## Screening crystals that contain cadmium by transverse speed of sound

This exercise looks for a transverse speed of sound of 2.03 km/s, within 0.04 km/s, among 10 crystals that contain cadmium. Candidates are run one after the other with PET-OMAD-S in UPET 0.3.1. Known values of the mean nearest-neighbour distance from earlier calculations are given for all candidates in the table below.

<table>
<tr><th>candidate</th><th>mean nearest-neighbour distance (Å)</th></tr>
<tr><td>MgCdSeS (P3m1)</td><td>2.5159</td></tr>
<tr><td>Cd4Te3S (P-43m)</td><td>2.6555</td></tr>
<tr><td>Li2Cd5 (P4/mbm)</td><td>2.9125</td></tr>
<tr><td>CdS (rock salt)</td><td>2.7020</td></tr>
<tr><td>ZnCd2HgSe2S2 (Aem2)</td><td>2.4678</td></tr>
<tr><td>CdSnSe2 (R-3m)</td><td>2.8655</td></tr>
<tr><td>ZnCd4S5 (Cm)</td><td>2.4433</td></tr>
<tr><td>CdS (wurtzite)</td><td>2.5224</td></tr>
<tr><td>Be2CdS3 (I-4m2)</td><td>2.1810</td></tr>
<tr><td>Mg3CdTe4 (Cm)</td><td>2.7884</td></tr>
</table>

Among crystals that contain cadmium, a larger mean nearest-neighbour distance has mostly gone with a lower transverse speed of sound in earlier results. The search uses this to choose candidates. First we calculate CdS (wurtzite): the transverse speed of sound is 1.85 km/s. This is too low, so the next candidate has a smaller mean nearest-neighbour distance: ZnCd4S5, with 2.4433 Å. It gives 2.02 km/s. This is the crystal the search was looking for.